## Matching a wanted volume per atom among crystals that contain antimony

We search 11 crystals that contain antimony for a volume per atom of 36.5 Å³, allowing a deviation of 0.8 Å³. The calculations, one candidate at a time, use PBE in VASP. For each candidate we already know the mean atomic mass, as listed below.

| candidate | structure | mean atomic mass (u) |
|---|---|---|
| YSbI6 | Cmmm | 121.51 |
| ZnSb2C | I-42d | 80.23 |
| SbP3 | P-6m2 | 53.67 |
| MnSb | NiAs type | 88.35 |
| Al2GaSb3 | P6/mmm | 81.49 |
| Li3Ta2Sb3 | Pm-3m | 93.50 |
| In2SbAs | I-42d | 106.58 |
| Na2Sb5 | F-43m | 93.54 |
| AlGeSbH2 | Pmm2 | 44.68 |
| AlIn3Sb4 | I-42m | 107.31 |
| AlSbSe3 | P6_3/mmc | 77.13 |

Among crystals that contain antimony, earlier results show that the volume per atom is mostly larger when the mean atomic mass is higher, which gives us a sensible order in which to test the candidates. The first candidate is MnSb, and the calculation gives 17.6 Å³. Since we are below the target, the next candidate should have a higher mean atomic mass. We choose YSbI6, whose mean atomic mass is 121.51 u, and get 36.9 Å³. With this result the search is over, because this crystal is the one being sought.